The aim is to find which of 11 crystals of three elements has a density of 6.546 g/cm³, to within 0.300 g/cm³. The density is calculated for one candidate at a time with r2SCAN in VASP.

The mean atomic mass of each candidate is already known and is listed below.

```
candidate,structure,mean atomic mass (u)
Ga2SbP,P-4m2,73.0
ScTaO4,Cmc2_1,48.3
Na2PbO2,C2/c,57.0
Ga3AlN4,Cmmm,36.5
Hg2Pb3Se5,C2/m,141.8
MgCrO3,cubic perovskite,24.9
NbW2C3,Cm,82.8
CaGaPt,Pnma,101.6
Pt2PbO3,Cmmm,107.6
TaNb2P3,Cm,76.6
Li2ZrF6,P-31m,24.3
```

In earlier results for crystals of three elements, those with a higher mean atomic mass have mostly had a higher density. This trend, which holds for crystals of three elements, is used to guide the choice.

1. First, NbW2C3 is calculated: 12.709 g/cm³.
2. This is too high, so a crystal with a lower mean atomic mass is tried next: Li2ZrF6, whose mean atomic mass is 24.3 u. It gives 3.720 g/cm³.
3. Drawing a straight line through the two latest results gives a mean atomic mass of about 42.7 u. ScTaO4, with 48.3 u, is the nearest of those remaining and gives 6.317 g/cm³.

This crystal is therefore the one that was looked for, and no further candidates need checking.